Calculations with PET-OMAD-S in UPET were used to determine at which share of Zn replaced by Cd the volume per atom of ZnTe (zinc blende) came to 30.81 Å³, within 0.30 Å³. Runs were possible at 0, 25, 50, 75 and 100 % and at no intermediate or further settings.

The search began at 25 %, which gave 29.50 Å³. Too low a value had been obtained, and with only one run the direction was unclear. At 0 %, the second run gave 28.01 Å³.

A straight line through the last two runs reached the target at about 47 %. The nearest available setting was 50 %, which gave 31.01 Å³. Since this fell within the tolerance, the search stopped after three runs.